### Tuning the minimum direct gap of AlInO3 (R32) by adjusting the biaxial strain in the (0001) plane

Which biaxial strain in the (0001) plane gives AlInO3 (R32) a minimum direct gap of 4.816 eV, within 0.020 eV? To find out, we ran HSE06@PBE calculations in GPAW at several settings. Before these calculations, all structures were relaxed with PBEsol. The available settings for this search are -4.5, -3, -1.5 and 0 %, so the answer has to be taken from these alone.

We begin at 0 %, which yields 4.528 eV. With the first run at the extreme setting and its value too low, there is no room to move outward. The search proceeds with -1.5 % and obtains 4.709 eV. A straight line through the last two runs reaches the target at about -2.4 %. The nearest available setting is -3 %, which gives 4.808 eV. This lies within the tolerance, which completes the search.